This page records a search for the pressure that gives HfTiPb2S6 (Pmm2) a density of 5.34 g/cm³, within 0.04 g/cm³. All runs were made with PBE in VASP 6.6.1. Runs may be carried out at 0, 2, 4 and 6 GPa, and at no other settings.

A first run at 6 GPa gives 6.20 g/cm³. It is known that pressure raises the density. With the current value too high, the search was therefore moved to 4 GPa, which gave 6.02 g/cm³. The last step went the right way but not far enough, so 2 GPa is tried next. It gives 5.79 g/cm³. The direction was right, but the step was too short. A run further on, at 0 GPa, gives 5.35 g/cm³. The target of 5.34 g/cm³ is reached within the tolerance. No further settings were tried.